# Progress on a search of crystals that contain silver by density

Using r2SCAN in GPAW 26.7.0, we calculate the density of 12 crystals that contain silver one at a time until we find one at 8.0 g/cm³, within 0.2 g/cm³. The following table lists the mean atomic mass of each candidate, known before the search.

| candidate | mean atomic mass (u) |
|---|---|
| Ag2AuSn (F-43m) | 132.9 |
| AlCu2Ag (Heusler) | 65.5 |
| ZnAg (R-3m) | 86.6 |
| K5AgSe3 (P-62m) | 60.0 |
| LaAg2 (P6/mmm) | 118.2 |
| AgReO4 (I4_1/a) | 59.7 |
| Al2Cu5Ag (R-3m) | 59.9 |
| CsAgF3 (I4/mcm) | 59.6 |
| Al2CuAgTe4 (I-42m) | 92.0 |
| CsRbAg2F6 (I422) | 54.8 |
| YAgTe2 (P-42_1m) | 113.0 |
| Cs2NaAgF6 (Fm-3m) | 51.1 |

Among crystals that contain silver, a higher mean atomic mass has mostly gone together with a higher density in earlier results. That trend helps decide which candidate to try next. Our first calculation was for Cs2NaAgF6. Its density is 4.9 g/cm³. The target lies higher, so we went to a crystal with a higher mean atomic mass: ZnAg, at 86.6 u, which gives 9.1 g/cm³. Too high. We therefore moved to a lower mean atomic mass and took AlCu2Ag, with 65.5 u. It yields 7.9 g/cm³. With this value inside the tolerance, the search is complete and this crystal is the answer.